# Finding a wanted maximum instantaneous d-shell moment among crystals that contain ruthenium

In this section I look among 13 crystals that contain ruthenium for one whose maximum instantaneous d-shell moment is 1.96 μB, to within 0.02 μB. Each candidate was calculated in turn with PBEsol+DMFT, using w2dynamics. Before these calculations, I relaxed the structures with a different method, r2SCAN. The DMFT results are for the paramagnetic state at 600 K.

I begin with the maximum lasting d-shell moment of the candidates, known from earlier calculations and given in the table below.

| candidate | max. lasting moment of a d shell (μB) |
|---|---|
| Pt3Ru (Cu3Au type) | 0.396 |
| ZrAl2Ru (F-43m) | 0.000 |
| In2Ru (P4/mmm) | 0.093 |
| NbRuO4 (Pmn2_1) | 0.347 |
| In3Ru2Pb (Pmmm) | 0.104 |
| TaRu3 (Cu3Au type) | 0.139 |
| Fe2RuSn (F-43m) | 2.636 |
| Nb2Ru (I4/mmm) | 0.134 |
| RuSiO4 (Cmmm) | 0.895 |
| Sr2TiRuO6 (Fm-3m) | 1.524 |
| RuW (Cmmm) | 0.016 |
| Al8Pt5Ru3 (Pm-3m) | 0.151 |
| Al2CuRu (P4/mmm) | 0.048 |

To choose among the candidates, I rely on a trend seen in earlier results for crystals that contain ruthenium: where the maximum lasting d-shell moment is larger, the maximum instantaneous d-shell moment is mostly larger as well. A first calculation, for Pt3Ru, gives 1.66 μB. As the value is too low, I went on to RuSiO4, whose maximum lasting d-shell moment of 0.895 μB is larger. The calculation gives 1.74 μB. Since the value falls short of the target, the next candidate should have a larger maximum lasting d-shell moment. I chose Sr2TiRuO6 (1.524 μB) and obtained 1.97 μB. The search is over: this is the crystal that meets the target of 1.96 μB.